We search 13 point defects in crystals that contain phosphorus for one with a change in volume per atom of 3.5 %, give or take 0.2 %, running LDA in CP2K 2026.2 for one candidate at a time.

The distances to the site's neighbours of the candidates come from earlier calculations and are listed below.

```
candidate    crystal structure                                              defect  mean distance to neighbours (Å)
Al2PN                     P3m1                          Ga-doped, cell of 36 atoms                           2.1205
As4P                        Cm                          Si-doped, cell of 30 atoms                           2.4438
AlBPN                    P-6m2  8.33% Ti, +1.5% biaxial strain in the (0001) plane                           1.8917
In3AgP2Se2               P-4m2                          Si-doped, cell of 32 atoms                           2.5223
In4As3P                   Amm2                                            8.33% Sn                           2.7137
Ga3In2P5                  Imm2                          As-doped, cell of 30 atoms                           2.4381
MgCuPI                    Pmm2                                              25% Te                           2.6648
AlGa2InSb3P                 Pm                          Ge-doped, cell of 32 atoms                           2.6322
SiPCl                       Cc                          Te-doped, cell of 30 atoms                           2.4823
AlP                zinc blende                                            12.5% Br                           2.9294
CdP2                    Pna2_1                          Te-doped, cell of 24 atoms                           2.5869
B6P5N                       Cm                                               20% S                           1.9839
SiP2                      Pa-3                          Sb-doped, cell of 24 atoms                           2.5896
```

Within point defects in crystals that contain phosphorus, earlier results show that a larger distance to the site's neighbours mostly means a larger change in volume per atom. The search relies on this rule for these crystals only.

Starting candidate Sb-doped SiP2. Result: 4.1 %. That is too high, so we move to a crystal with a smaller distance to the site's neighbours: Si-doped In3AgP2Se2, at 2.5223 Å. It gives 0.2 %. From the last two results, a straight line places the target at a distance to the site's neighbours of about 2.5792 Å. Te-doped CdP2, with 2.5869 Å, lies closest and yields 3.4 %. That settles it. This crystal is the one sought, found after three runs.